The volume per atom of Co2PtSnO4 (C2/m) should come to 10.991 Å³, within 0.010 Å³. Calculations in VASP with PBEsol show at which biaxial strain in the (001) plane this happens. Runs are possible only at -0.8, 0, +0.8 and +1.6 %.

The first run, at 0 %, gives 10.801 Å³.

The value so far is too low. Since stretching a crystal usually gives it more volume, the next run uses +0.8 %. It gives 10.893 Å³.

The last two runs, joined by a straight line, point to about +1.65 %. The next run, at +1.6 %, the nearest available setting, gives 10.989 Å³.

That is within the tolerance. The search ends after three runs.